At which biaxial strain in the (100) plane does the minimum direct gap of Li2FeO3 (Cmc2_1) reach 0.787 eV, give or take 0.007 eV? Calculations with r2SCAN in VASP can answer that. The atomic positions and cell shapes come from an earlier relaxation with PBEsol. The possible settings are -1, 0, +1 and +2 %. Runs at other values are not an option.

We start at 0 % and get 0.832 eV. That is too high, and a single run does not show which way to go, so the next run is at +2 %. It gives 0.913 eV.

The linear estimate from the last two runs is about -1.1 %. The nearest setting to that is -1 %, and the run there gives 0.783 eV. This meets the target of 0.787 eV within the tolerance, so no further runs are needed. In all, the search took three runs.